Matching a target mean nearest-neighbour distance within a set of crystals of space group P2

We want to find which of 11 crystals of space group P2 has a mean nearest-neighbour distance of 2.7523 Å, within 0.0300 Å. We calculate the mean nearest-neighbour distance for one candidate at a time with r2SCAN in VASP. Each candidate comes with a known mean atomic mass, listed in the table below.

```
candidate,mean atomic mass (u)
Hf3SnSe8,107
ZrHf2TiO8,52
Hf3SnS8,76
Al8As5P3,43
ZrSiGeO6,32
ZrTiV4Si12,38
MgCdW2O8,53
AlW3Mo4,120
TaNbSi4,64
CuAu3Sn2Sb2,142
ZrHfTiSiO8,39
```

The choice follows a trend from earlier results. In crystals of space group P2, the mean nearest-neighbour distance is mostly larger when the mean atomic mass is higher. We begin the search with ZrSiGeO6. Its mean nearest-neighbour distance comes out as 1.6929 Å. Since the last value is too low, the next candidate is CuAu3Sn2Sb2, with a higher mean atomic mass of 142 u. We obtain 2.7433 Å. The search stops here, after two runs, because this crystal meets the target closely enough.